At what biaxial strain in the (001) plane does the density of ZnAl2SnN4 (Pm) come to 5.092 g/cm³, within 0.010 g/cm³? To find out, we ran PET-MAD-S 1.6 calculations in UPET at several settings. Because runs can only be done at -1, 0, +1 and +2 %, the question has to be settled at one of these settings.

The first run, at 0 %, gives 5.127 g/cm³.

Our current value is too high. Physics points the way here: stretching a crystal usually lowers its density. Following that, we moved to +1 % and obtained 5.061 g/cm³.

No available setting gives a result within the tolerance. The target, 5.092 g/cm³, falls between what 0 % and +1 % produce, and these two are neighbours in the range. Of them, +1 % comes closest at 5.061 g/cm³. Interpolating linearly between the two results puts the target at roughly +0.5 %.